# Screening crystals of space group R-3m for a target band gap

To identify which of 11 crystals of space group R-3m has a band gap of 1.88 eV, within 0.10 eV, candidates are calculated singly with LDA in Quantum ESPRESSO 7.5. The calculations used structures previously relaxed with PBE+D3(BJ).

The table below gives the known mean atomic mass of each candidate.

| candidate | mean atomic mass (u) |
|---|---|
| ZrBrN | 62 |
| AlSb | 74 |
| MgAl2S4 | 30 |
| CdI2 | 122 |
| CdCl2 | 61 |
| CdBr2 | 91 |
| Al2Te2Se | 78 |
| Au4C3 | 118 |
| Ga2Te2Se | 95 |
| HfIN | 106 |
| ZnCl2 | 45 |

The choice of candidates follows a trend seen in earlier results for crystals of space group R-3m, where a higher mean atomic mass mostly goes with a smaller band gap. The first candidate is AlSb, with a calculated band gap of 0.00 eV. The value lies below the target, so MgAl2S4, whose mean atomic mass is lower at 30 u, is calculated next. It gives 1.88 eV. The search ends here, since this crystal meets the target within the tolerance.